At what biaxial strain in the (0001) plane does the volume per atom of BN (P-6m2) reach 9.24 Å³, within 0.05 Å³? Calculations with LDA in CP2K are used to answer this. The available settings are limited to -3, -1.5, 0, +1.5 and +3 %.

We start at 0 %, which gives 8.72 Å³. It is known that stretching a crystal usually gives it more volume. With the value so far too low, the search moves to +1.5 %, which yields 8.98 Å³.

The last two runs, joined by a straight line, point to about +3.0 %. At +3 %, the nearest available setting, the result is 9.24 Å³. The target value 9.24 Å³ is reached within the tolerance, which ends the search.